We seek the pressure at which SiGe (zinc blende) attains a volume per atom of 20.403 Å³ to within 0.060 Å³, determining it through Tersoff calculations in LAMMPS. Calculations are available only at 0, 1.5, 3, 4.5 and 6 GPa, so the answer has to be drawn from these settings.

The search begins at 0 GPa, where the result is 21.272 Å³. The result so far was too high, and since pressure lowers the volume per atom, the next run used 3 GPa, which gave 20.593 Å³. A linear estimate based on the two latest runs gives roughly 3.8 GPa, and the calculation at the closest available setting, 4.5 GPa, returns 20.293 Å³. No available setting satisfies the target of 20.403 Å³. The results for the adjacent settings 3 GPa and 4.5 GPa lie on either side of it without coming within the tolerance, and the nearer of them, 4.5 GPa, gives 20.293 Å³. Interpolating linearly between the two suggests that the target would be reached at about 4.0 GPa.